### Tuning the lattice parameter c of ZnSiP2 (I-42d) by share of P replaced by As

The lattice parameter c of ZnSiP2 (I-42d) should come to 10.4610 Å, within 0.0200 Å. I search over the share of P replaced by As, with PBEsol in GPAW 26.7.0. The available settings are 0, 25, 50, 75 and 100 %, and nothing in between.

I start at 100 %. It gives 10.9313 Å. I started at one end of the available settings and the value was too high. Every remaining setting lies on one side. With 50 % the value is 10.7006 Å. Right direction, but not far enough. I go on to 25 %. It gives 10.5688 Å. A linear estimate gives about 5 %. I take 0 %, the nearest setting, and get 10.4557 Å. This result is within the tolerance, so no further runs are needed.